Calculations with PET-OMat-S in UPET 0.3.1 determine the biaxial strain in the (0001) plane at which the volume per atom of K5AgS3 (P-62m) comes to 34.216 Å³, within 0.050 Å³. The available settings are limited to 0, +0.5, +1 and +1.5 %.

At 0 %, the first result is 33.857 Å³. It is known that stretching a crystal usually gives it more volume. The value so far being too low, +0.5 % was chosen next and gave 34.190 Å³. This meets the target of 34.216 Å³ within the tolerance, and the search stops after two runs.